To find out which strain along [0001] under uniaxial stress gives Ge7Pb (P3m1) a density of 5.76 g/cm³, within 0.01 g/cm³, we carry out a series of PBE calculations in GPAW. Calculations are available only at the following settings: -2, -1, 0, +1 and +2 %.

The search opens with a run at 0 %, which gives 5.70 g/cm³. The value so far is too low. Since stretching a crystal usually lowers its density, the next setting to try is -1 %, which gives 5.74 g/cm³. We are closer but not there yet, so the next run goes further, to -2 %. It yields 5.77 g/cm³. The result lies within the tolerance of the target value, so no further runs are needed. Interpolated between the runs, the setting for exactly 5.76 g/cm³ is about -1.67 %.

To summarise the procedure, the runs are set out below in the order in which they were carried out.

```
strain (%)  density (g/cm³)
0                      5.70
-1                     5.74
-2                     5.77
```